This search asks which of 13 crystals that contain rubidium has a transverse speed of sound of 1.42 km/s, within 0.03 km/s. We calculate the transverse speed of sound with PBEsol in VASP 6.6.1, one candidate at a time. The table below shows the mean nearest-neighbour distance of each candidate, as found in earlier calculations.

```
candidate         structure  mean nearest-neighbour distance (Å)
RbKTe          half-Heusler                               3.5855
RbKAlAgF6             F-43m                               2.1108
Rb4PdPtC4              C2/m                               2.1530
CsRb5O6                Imm2                               2.1514
RbLaSe2                R-3m                               3.1148
RbLuS2                 R-3m                               2.8324
CsRb3I4               Pm-3m                               3.7014
Rb2NiO2              I4/mmm                               2.1501
Cs3RbI4               Pm-3m                               3.7872
RbCdBr3    cubic perovskite                               2.9555
RbClO3                  R3m                               1.8065
CsRbICl                P4mm                               3.3842
RbBiTe2                R-3m                               3.2628
```

This trend holds for crystals that contain rubidium in earlier results: as the mean nearest-neighbour distance gets larger, the transverse speed of sound mostly gets lower. It guides which candidate comes next.

We start with CsRb5O6, whose transverse speed of sound comes out as 1.57 km/s.

Since the value is too high, we move to a larger mean nearest-neighbour distance and calculate Rb4PdPtC4 (2.1530 Å), which yields 1.91 km/s.

The result for Rb4PdPtC4 moves away from the target, against the rule of thumb, so the mean nearest-neighbour distance is not all that counts. To bring the value down, the next candidate is RbLaSe2, with a larger mean nearest-neighbour distance of 3.1148 Å. It gives 2.03 km/s.

Against the rule of thumb, RbLaSe2 lands further from the target. The mean nearest-neighbour distance alone does not decide the outcome. To bring the value down, the next candidate is Cs3RbI4, with a larger mean nearest-neighbour distance of 3.7872 Å. It gives 1.11 km/s.

The last two results, joined by a straight line, point to a mean nearest-neighbour distance of about 3.5606 Å. Of the candidates left, RbKTe lies closest with 3.5855 Å. It gives 1.43 km/s.

With this result inside the tolerance, the search is complete.